Using VASP 6.6.1 with PBEsol, we search for the biaxial strain in the (111) plane giving ZnTe (zinc blende) a density of 5.77 g/cm³, within 0.01 g/cm³. Only the settings -0.5, 0, +0.5 and +1 % are available for runs.

A first run at 0 % returns 5.74 g/cm³.

The value so far is too low. Since stretching a crystal usually lowers its density, the next run uses -0.5 %, which gives 5.77 g/cm³. The target of 5.77 g/cm³ is thus met within the tolerance after two runs.